We determine the biaxial strain in the (001) plane at which the mean nearest-neighbour distance of HfNiSi (half-Heusler) reaches 2.50 Å within 0.01 Å, using PBEsol calculations in CP2K 2026.2. Calculations are available only at the following settings: -3, -1.5, 0, +1.5 and +3 %.

The first setting, 0 %, yields 2.48 Å. It is known that stretching a crystal usually moves its atoms apart. As the value so far is too low, the search moves to +3 %, which gives 2.52 Å. From a straight line through the last two runs, the target lies at about +1.5 %. The run at +1.5 %, the closest available setting, gives 2.50 Å. This agrees with the target within the tolerance. The search ends after three runs.